The question here is the biaxial strain in the (001) plane at which the strain normal to the plane of LiCl (rock salt) comes to 1.52 %, within 0.10 %. It is answered by calculations with PBE in CP2K. Calculations can be done at -2, -1, +1 and +2 % and at no other setting.

The search begins at −1 %, with a result of 0.75 %.

It is known that a crystal that is stretched in a plane usually gets thinner across it. With the current value too low, the search continues at −2 %, which yields 1.54 %. The result lies close enough to 1.52 %, so the search stops after two runs.